### Pressure required for a target lattice parameter a in SrScCu10 (P6/mmm)

The pressure at which the lattice parameter a of SrScCu10 (P6/mmm) reaches 5.085 Å, within 0.010 Å, is sought by calculations with CHGNet 0.3.0 in the chgnet package. The available settings are limited to 0, 4, 8 and 16 GPa.

The first run, at 8 GPa, gives 4.926 Å. Because pressure usually shortens the lattice parameters, and the value so far is too low, the search was moved to 4 GPa. A value of 5.002 Å was found. A linear estimate from the last two runs places the target at about -0.4 GPa. The run is made at 0 GPa, the nearest available setting, and gives 5.079 Å. This is within the tolerance, and the search ends after three runs.